We have 12 crystals that contain zinc and want the one whose minimum direct gap is 3.03 eV, give or take 0.07 eV. Using HSE06@PBE in GPAW, we compute the minimum direct gap candidate by candidate. Before these calculations, the crystal structures were relaxed with a different method, PBEsol. The mean atomic mass is already known for every candidate, as listed below.

| candidate | mean atomic mass (u) |
|---|---|
| Zn6Cd2SeS7 (P3m1) | 58 |
| Mg6Zn2Te7Se (Imm2) | 78 |
| LiZnAlF6 (P312) | 24 |
| MgZnCd2Te4 (P3m1) | 103 |
| Zn3Hg3SeS5 (P3m1) | 86 |
| ZnHgTeSe (P2) | 118 |
| SrZnNF (P4/nmm) | 47 |
| Mg2Zn3CdO6 (P31m) | 38 |
| ZnSe (wurtzite) | 72 |
| Zn3In2GeO8 (Cm) | 45 |
| Zn2AsI (P3m1) | 83 |
| Zn3CdSe3S (R3m) | 72 |

Among crystals that contain zinc, a higher mean atomic mass mostly goes with a smaller minimum direct gap, according to earlier results. That helps us pick the next candidate.

Our first calculation, for Mg6Zn2Te7Se, gives 1.15 eV. Below the target, so we choose Zn6Cd2SeS7, whose mean atomic mass of 58 u is lower, and obtain 2.37 eV. Going by a straight line through the last two points, a mean atomic mass of about 47 u should hit the target. The nearest candidate left is SrZnNF (47 u), giving 2.55 eV. Too low, so we move to a lower mean atomic mass and try Mg2Zn3CdO6 (38 u), which gives 2.98 eV. Close enough to 3.03 eV. This crystal is the one we were after.